Calculations with rSCAN in GPAW were used to find the biaxial strain in the (11-20) plane at which the minimum direct gap of GaN (wurtzite) came to 1.632 eV, to within 0.040 eV. Runs were available for 0, +1.2, +2.4 and +3.6 %, and only for these.

The search began at +1.2 %, which gave 2.098 eV. A second run was made at +2.4 %, because the value was too high and one run did not show the direction. This run gave 1.864 eV. From the last two runs, a linear estimate placed the target near +3.6 %. Since +3.6 % was the closest available setting, it was used, giving 1.621 eV. The search ended here, since the result was within the tolerance.